Tuning the volume per atom of AlRu (CsCl type) by pressure

The aim was to find the pressure at which the volume per atom of AlRu (CsCl type) reached 12.61 Å³, within 0.03 Å³. This was done with r2SCAN calculations in VASP 6.6.1. Runs were possible at 0, 3, 6 and 12 GPa and at no intermediate or further settings.

The first run, at 6 GPa, gave 12.93 Å³.

The value so far was too high. Since pressure lowers the volume per atom, the next run used 12 GPa, which gave 12.63 Å³. That value was close enough to 12.61 Å³, and no further runs were made. In total the search took two runs.